We want the mean nearest-neighbour distance of NaNO3 (R-3c) to be 1.4561 Å, give or take 0.0010 Å. The setting we change is the pressure. Each run is an SCAN calculation in VASP. Pick from 0, 2.5, 5 and 7.5 GPa. Those are the only settings we can run.

First run: at 7.5 GPa, we get 1.4486 Å.

With the value too low, we look to what we know: pressure usually brings the atoms closer together. This points to 2.5 GPa, which gives 1.4643 Å.

A straight line through the last two runs reaches the target at about 5.1 GPa. The nearest available setting is 5 GPa. It gives 1.4558 Å.

That falls within the tolerance. We are done after three runs.